Strain along [111] under uniaxial stress as a handle on the volume per atom of Cs2InAgCl6 (Fm-3m)

The goal is to find the strain along [111] under uniaxial stress at which the volume per atom for Cs2InAgCl6 (Fm-3m) comes to 28.533 Å³, within 0.020 Å³. I ran PBEsol calculations in CP2K at several settings. Only -2, -1, 0, +1 and +2 % are available as settings for the runs, so intermediate values can't be checked directly.

I started at -2 % and got 28.159 Å³. The value so far is too low. Since stretching a crystal usually gives it more volume, the next setting to try is 0 %, which gave 28.343 Å³. The linear estimate from the last two runs is about +2.1 %. I used the nearest available setting, +2 %, and got 28.538 Å³. That's within the tolerance, so the search is done.